Searching among crystals of space group R3m for a crystal with a prescribed mean nearest-neighbour distance

We search 12 crystals of space group R3m for a crystal with a mean nearest-neighbour distance of 2.6492 Å, accepting deviations up to 0.0400 Å. Each candidate is calculated separately with LDA in SIESTA 5.4.2. The following table lists the mean atomic mass of each candidate, which is already known.

| candidate | mean atomic mass (u) |
|---|---|
| Cd5Te4S | 110.45 |
| InBi2SbTe6 | 142.01 |
| BaSrTi2O6 | 41.67 |
| Ga2TeSe | 86.50 |
| Ge2Sn5Pb3 | 136.04 |
| Ga5As3P2 | 63.53 |
| TiSiC2 | 24.99 |
| GaAuO2 | 74.67 |
| AlBAs2 | 46.91 |
| BiSb | 165.37 |
| MgZn3HgS5 | 58.13 |
| SiPbBiSb | 141.51 |

Earlier results for crystals of space group R3m show that those with a higher mean atomic mass mostly also have a larger mean nearest-neighbour distance, and this guides the choice of the next candidate.

For InBi2SbTe6, with which the search opens, the result is 3.0367 Å. To bring the value down toward the target, a crystal with a lower mean atomic mass is chosen next: Ga2TeSe, at 86.50 u, which gives 2.4839 Å. The straight line through the last two results hits the target near 103.10 u in mean atomic mass. Of the crystals left, Cd5Te4S is nearest, with 110.45 u. It comes out at 2.6747 Å. The crystal therefore matches the target within the tolerance and is the one the search was looking for.